To find a shear modulus of 66 GPa, within 3 GPa, among 9 crystals of space group Cm that contain oxygen, we calculate the shear modulus of single candidates in turn, with PET-MAD-S 1.6 in UPET. For each candidate, the table lists the volume per atom from earlier calculations.

| candidate | volume per atom (Å³) |
|---|---|
| Ti2WMoO8 | 12.207 |
| Ti2RuWO8 | 12.133 |
| Ta2NbWO6 | 11.301 |
| HfMoO5 | 14.364 |
| Al2WSnO8 | 11.817 |
| TaNbW2S5O3 | 15.973 |
| TaNbO3 | 11.485 |
| MgZnO2 | 11.795 |
| TaWO3 | 11.136 |

For crystals of space group Cm that contain oxygen, earlier results suggest that volume per atom and shear modulus mostly move in opposite directions. A candidate with a larger volume per atom is therefore likely to have a lower shear modulus, and we choose accordingly.

Our first candidate, Ta2NbWO6, has a shear modulus of 108 GPa. The value lies above the target. Moving to a larger volume per atom, we calculate HfMoO5, whose volume per atom is 14.364 Å³, and get 39 GPa. The result is below the target. We therefore try Ti2WMoO8, with a smaller volume per atom of 12.207 Å³, and obtain 67 GPa. The search is finished, since this crystal comes close enough to 66 GPa. It took three runs.